## Searching crystals of space group P3 for a chosen maximum zone-centre phonon frequency without LO shift

Which of 14 crystals of space group P3 has a maximum zone-centre phonon frequency without LO shift of 1058.8 cm⁻¹, within 30.0 cm⁻¹? The maximum zone-centre phonon frequency without LO shift is calculated with MACE-MPA-0 in MACE, one candidate at a time.

We already know the mean atomic mass of all candidates. Here it is:

```
candidate     mean atomic mass (u)
SiGe2SnO8                    35.00
Ba2Al3InO8                   42.74
HfSi2PbO8                    47.49
Ta3Nb2VN6                    71.97
Si2GeSnSe8                   73.27
Ba2ScAl3O8                   37.75
Si2GeSnTe8                  105.69
Si2GeSnO8                    31.29
ZrSi2GeO8                    29.00
SrLi2MgAsPO8                 25.69
Na2SnBiAsS6                  58.27
Ba2Al3FeO8                   38.53
Tl2SnBiAsS6                  91.25
Na6S5O                       26.19
```

Past calculations on crystals of space group P3 point to a trend. A higher mean atomic mass mostly comes with a lower maximum zone-centre phonon frequency without LO shift. This guides the choice of candidates.

First up is Si2GeSnTe8, with a result of 277.8 cm⁻¹.

The result is too low. The next pick is Ba2Al3InO8, with a lower mean atomic mass of 42.74 u. It returns 925.5 cm⁻¹.

The last two results define a straight line. It reaches the target at a mean atomic mass of roughly 29.78 u. ZrSi2GeO8, at 29.00 u, is the nearest candidate left, and it gives 1066.4 cm⁻¹.

This crystal is the one the search was looking for.